This search aims to find which of 11 crystals that contain zirconium reaches a mean nearest-neighbour distance of 2.6472 Å, to within 0.0300 Å. The calculations use LDA in SIESTA 5.4.2, one crystal after another. The table below lists the mean atomic mass of each candidate, which is already known.

```json
[
  {"candidate": "Zr3TiO8 (Amm2)", "mean atomic mass (u)": 37.46},
  {"candidate": "ZrNbC (R3m)", "mean atomic mass (u)": 65.38},
  {"candidate": "ZrHfTi2O8 (I-4)", "mean atomic mass (u)": 41.12},
  {"candidate": "ZrIrSi2 (Pmc2_1)", "mean atomic mass (u)": 84.90},
  {"candidate": "ZrSe2 (P2_1/c)", "mean atomic mass (u)": 83.06},
  {"candidate": "Zr2Ag (I4/mmm)", "mean atomic mass (u)": 96.77},
  {"candidate": "ZrHfSn2O8 (I-4)", "mean atomic mass (u)": 52.93},
  {"candidate": "BaCaZr2O6 (P4/mmm)", "mean atomic mass (u)": 45.59},
  {"candidate": "Ca2Zr2Te3Se3 (Amm2)", "mean atomic mass (u)": 88.23},
  {"candidate": "ZrZnSeO2 (P4/mmm)", "mean atomic mass (u)": 53.51},
  {"candidate": "ZrCu (WC type)", "mean atomic mass (u)": 77.39}
]
```

For crystals that contain zirconium, previous calculations show that those with a higher mean atomic mass usually also have a larger mean nearest-neighbour distance, and the search makes use of this trend.

1. The first candidate is ZrHfSn2O8, and its mean nearest-neighbour distance comes out at 2.0198 Å.
2. Since the value is below the target, the search moves to a crystal with a higher mean atomic mass, namely Ca2Zr2Te3Se3 (88.23 u), which gives 2.7787 Å.
3. On a linear estimate from the last two results, the target lies at a mean atomic mass near 82.11 u. ZrSe2, with 83.06 u, is the closest of the remaining crystals and gives 2.6557 Å.

The result sits close enough to the target to settle the matter, and the search ends with this crystal after three runs.